### Screening crystals of four elements by minimum direct gap

The aim is to find, among 11 crystals of four elements, one with a minimum direct gap of 1.42 eV to within 0.09 eV. Each candidate was calculated in turn with optB86b-vdW in VASP. Before the calculations, the structures were relaxed using PBE.

The table lists the known mean atomic mass of every candidate.

```
candidate   structure  mean atomic mass (u)
ScPb2BiO6        Imm2                  76.4
MgSnBi2O6          Cm                  65.7
Li2HfWO6           R3                  47.2
Ba2TiSnO6      P4/mmm                  53.7
Sc2GeTe3Se       Imm2                  89.2
PbSbAsO6         P312                  55.5
KLaZr2O6         Pmm2                  45.6
Sr2ZrHfO6        Pmna                  54.1
InBiTeS2         Imm2                 103.1
BaMgTeSe          R3m                  92.1
Li2WGeO6          R-3                  36.6
```

The choice is guided by earlier results for crystals of four elements: in these, a higher mean atomic mass usually comes with a smaller minimum direct gap.

The search starts with BaMgTeSe, giving 1.69 eV.

The value is too high, so the next candidate, InBiTeS2, has a higher mean atomic mass (103.1 u). It yields 1.38 eV.

This crystal matches the target of 1.42 eV, and the search stops.